This search looks among 12 films that contain copper for a work function of 4.64 eV within 0.04 eV. Each candidate is calculated in turn with PBE in Quantum ESPRESSO. Each candidate's mean nearest-neighbour distance, taken from earlier calculations, appears in the following table.

| candidate | crystal structure | film | mean nearest-neighbour distance (Å) |
|---|---|---|---|
| NiCu(110) | CsCl type | 6.0 Å | 2.43 |
| CuAuSn(001) | I4/mmm | 19.4 Å | 2.74 |
| FeCu3(110) | P4/mmm | 5.4 Å | 2.51 |
| ScCu(110) | CsCl type | 13.8 Å | 2.71 |
| Cu3Ag2Au3Sb4(10-10) | – | 11 Å, Ag at the surface | 2.66 |
| Cu2Pt(001) | – | 11 Å, Pt at the surface | 2.57 |
| MnAl2Cu(110) | P4/mmm | 6.0 Å | 2.58 |
| NiCu5(010) | C2/m | 7.2 Å | 2.50 |
| ZnCu(110) | CsCl type | 10.5 Å | 2.55 |
| Cu2Ag3(001) | – | 10 Å, Cu at the surface | 2.72 |
| Al3Cu(111) | Cu3Au type | 11.4 Å | 2.69 |
| NiCu6(100) | C2/m | 4.2 Å | 2.48 |

For films that contain copper, earlier results indicate that work function mostly falls where mean nearest-neighbour distance is larger. The search uses this to pick candidates.

For the first candidate, NiCu(110), the work function comes out at 4.96 eV.

Since the result is above the target, FeCu3(110) is chosen next for its larger mean nearest-neighbour distance of 2.51 Å. Its result is 4.49 eV.

Joining the last two results by a straight line gives a mean nearest-neighbour distance of about 2.48 Å. NiCu6(100), with 2.48 Å, is nearest among those left and yields 4.70 eV.

From the last two results, a straight line points to a mean nearest-neighbour distance of about 2.49 Å. Closest to that is NiCu5(010), with 2.50 Å, which gives 4.61 eV.

That matches 4.64 eV closely enough, so the search stops after four runs.